Task: find the strain along [110] under uniaxial stress at which Sc6InSnC2 (Fm-3m) has a transverse strain of −0.28 % (tolerance 0.03 %). Method: PBE, in GPAW. Restriction: the setting is limited to -2, -1, +1 and +2 %.

At +1 %, the first run gives −0.18 %.
The value so far is too high. Since a crystal that is stretched in one direction usually shrinks across it, the next setting is +2 %, on the side this indicates. It gives −0.35 %.
The available settings do not reach −0.28 % within the tolerance. The bracketing neighbours are +1 % and +2 %, and the closer of the two is +2 %, with −0.35 %. Joining the two results by a straight line, the target corresponds to about +1.6 %.